For MoSi2 (I4/mmm), the pressure is varied until the maximum zone-centre phonon frequency without LO shift reaches 450 cm⁻¹, within 2 cm⁻¹. Each value comes from PBEsol in VASP. Settings available for runs: 0, 5, 10 and 15 GPa. Intermediate values are not covered.

A first run at 0 GPa yields 436 cm⁻¹. Since the first run already sat at the end of the range and fell short of the target, only settings on one side are left. Next is 10 GPa: 461 cm⁻¹. The last two runs, joined by a straight line, point to about 5.6 GPa. The closest setting we can use is 5 GPa, giving 449 cm⁻¹. With this result inside the tolerance, the search is complete.